We look for the biaxial strain in the (001) plane that gives SrTiSnPbO6 (Pmm2) an in-plane stress of −9.6 GPa, to within 0.9 GPa. Each run is an LDA calculation in the unnamed plane-wave code. We may pick from -3, -1.5, +1.5 and +3 %. No other setting can be run.

Run one is at −1.5 %. It yields −5.2 GPa. Here the result is too high. It is known that more stretching needs more tensile stress. Following this, we try −3 %. It yields −9.1 GPa. It meets the tolerance. In total the search took two runs.